The question here is at which biaxial strain in the (001) plane the density of Li2GeO3 (Cmc2_1) reaches 3.648 g/cm³, to within 0.006 g/cm³. We answer it with PET-MAD-S 1.6 calculations in UPET 0.3.1. Keep in mind that the search is limited to the settings -2.4, -1.6, -0.8 and 0 %, because runs can only be carried out at these.

At 0 %, the starting point, the calculation yields 3.534 g/cm³.

The result so far is too low. Since stretching a crystal usually lowers its density, the next setting should lie on the side that corrects this, so we ran -0.8 %, which gave 3.572 g/cm³.

Assuming the result changes linearly through the last two runs, the target lies at about -2.40 %. Using the nearest possible setting, -2.4 %, we obtain 3.651 g/cm³.

This meets the target within the tolerance, and the search stops here. All together, three runs were made.